# Finding the biaxial strain in the (001) plane that gives CdTe (zinc blende) a chosen maximum zone-centre phonon frequency without LO shift

Using PBE in VASP, we look for the biaxial strain in the (001) plane at which CdTe (zinc blende) has a maximum zone-centre phonon frequency without LO shift of 130.61 cm⁻¹, give or take 0.30 cm⁻¹. Calculations are available only at the following settings: -2.4, -1.2, 0, +1.2 and +2.4 %.

Our first setting is 0 %. The result is 131.24 cm⁻¹.

This is above the target, and one run does not show which way to go, so a second run is made at +1.2 %. It gives 129.54 cm⁻¹. Since 0 % and +1.2 % are neighbours and their results enclose 130.61 cm⁻¹ without either being within the tolerance, no available setting satisfies the criterion. The closest result, 131.24 cm⁻¹, comes from 0 %. A straight line drawn between the two results meets the target at about +0.4 %.